**Worked example: choosing among crystals that contain germanium by minimum direct gap**

Using LDA calculations in GPAW, one crystal at a time, we look among 11 crystals that contain germanium for a minimum direct gap of 0.52 eV, within 0.10 eV. Before these calculations, the structures were relaxed with PBE, a different method. The table below gives the mean atomic mass of each candidate, which is known in advance.

| candidate | structure | mean atomic mass (u) |
|---|---|---|
| GeO2 | Cc | 35 |
| SiGe | Amm2 | 50 |
| Si2GeSnO8 | P1 | 31 |
| SiGeO4 | Pnc2 | 27 |
| HfGeSn2O8 | P2/m | 51 |
| Li8SiGeO8 | Amm2 | 16 |
| Zn2GeO3 | P3m1 | 42 |
| GeSnO4 | Pnc2 | 43 |
| Hf2GeO6 | C222 | 58 |
| Lu2Ge2O5 | P-3m1 | 64 |
| SiGe2SnO8 | P2 | 35 |

Earlier results for crystals that contain germanium show that mean atomic mass and minimum direct gap mostly move in opposite directions, so that a higher mean atomic mass tends to go with a smaller value of minimum direct gap. We use this to guide the choice among the candidates.

First we calculate GeSnO4 and obtain a minimum direct gap of 0.96 eV. Since the result is too high, we choose SiGe, whose mean atomic mass of 50 u is higher. The calculation gives 0.45 eV. This is the crystal we were looking for, and it took two runs to find it.